The question is which of 10 crystals of space group I4/mmm has a volume per atom of 10.769 Å³, within 0.400 Å³. I calculate the volume per atom with MACE-MPA-0+D3(BJ) in MACE, one candidate at a time.

The table below lists the mean atomic mass of each candidate, which is already known.

| candidate | mean atomic mass (u) |
|---|---|
| BaLi2Ta2O7 | 52.09 |
| Cs2RbI3 | 122.00 |
| Sc2Al2InN5 | 32.87 |
| Gd2SO2 | 75.71 |
| Ba2SrCaSn4O12 | 53.46 |
| Mg3Zn2Se5 | 59.85 |
| YAlIn2N4 | 50.19 |
| Zr2HfO6 | 50.77 |
| Ba4ZrTiSn2O12 | 55.89 |
| YAl3N4 | 28.23 |

Earlier results for crystals of space group I4/mmm show that those with a higher mean atomic mass mostly have a larger volume per atom, and I use that to guide the choice.

I start with Mg3Zn2Se5, which gives 19.345 Å³. The value is too high. Next is YAlIn2N4, with a lower mean atomic mass of 50.19 u, and it gives 12.208 Å³. Too high, so I move to a lower mean atomic mass. Sc2Al2InN5 has 32.87 u and comes out at 10.566 Å³. That is within the tolerance, so this is the crystal the search was for.